Selecting from films that contain palladium by maximum atomic spin moment

Target: a maximum atomic spin moment of 3.1 μB ± 0.1 μB, sought among 8 films that contain palladium. Each candidate is a separate LDA calculation in SIESTA. Geometry relaxation was done separately with PBE, and the resulting structures were used as they stood. The table below lists the density of states near the Fermi level of each candidate, taken from earlier calculations.

```
candidate     crystal structure                    film  DOS within 0.2 eV of the Fermi level (states/eV per atom)
FePd(11-20)                R-3m                   5.4 Å                                                       0.92
Fe6CoPd(010)                  –  8 Å, Pd at the surface                                                       1.01
MnZnPd4(010)             P2_1/m                   8.3 Å                                                       0.36
Co2Pd(11-20)          CdI2 type                   6.6 Å                                                       1.14
Fe2CoPd(110)             P4/mmm                   5.8 Å                                                       0.77
NiPd5(10-10)              P-3m1                   9.6 Å                                                       2.03
CoPd(11-20)                R-3m                   5.4 Å                                                       1.37
Ni2Pd(11-20)                  –  8 Å, Pd at the surface                                                       1.99
```

Earlier results for films that contain palladium show that those with a higher density of states near the Fermi level mostly have a smaller maximum atomic spin moment, and this guided the choice of candidates. The first candidate is NiPd5(10-10), with a maximum atomic spin moment of 0.9 μB. Too low. Moving to a lower density of states near the Fermi level, the search takes FePd(11-20), at 0.92 states/eV per atom, which returns 3.1 μB. That matches 3.1 μB closely enough, so the search stops after two runs.